**Setting the minimum direct gap of HfSn2Se2S4 (single layer) by varying the biaxial strain in its plane**

The minimum direct gap of HfSn2Se2S4 (single layer) depends on the biaxial strain in its plane. Runs with PBE in VASP 6.6.1 are used to find where it comes to 1.213 eV, within 0.004 eV. Runs can only be done at -2.4, -1.2, 0, +1.2 and +2.4 %. Nothing in between is available.

A first run at +1.2 % gives a value of 1.152 eV.

With the value too low and no trend from one run, the next calculation at 0 % gives 1.213 eV.

This meets the tolerance, which ends the search after two runs.